Adjusting the share of S replaced by As to set the distance to the site's neighbours of ReMo3S8 (Pmm2)

The question was at which share of S replaced by As the distance to the site's neighbours of ReMo3S8 (Pmm2) would reach 2.555 Å, within 0.002 Å. Calculations with rev-vdW-DF2 in VASP were used to answer it. Only the settings 0, 3.12, 6.25 and 12.5 % were open to calculation.

The value obtained in the first run, at 6.25 %, was 2.560 Å. The value was too high. Since one run alone did not indicate the direction, a second one followed at 3.12 %, giving 2.555 Å. This result met the target of 2.555 Å within the tolerance, which ended the search after two runs.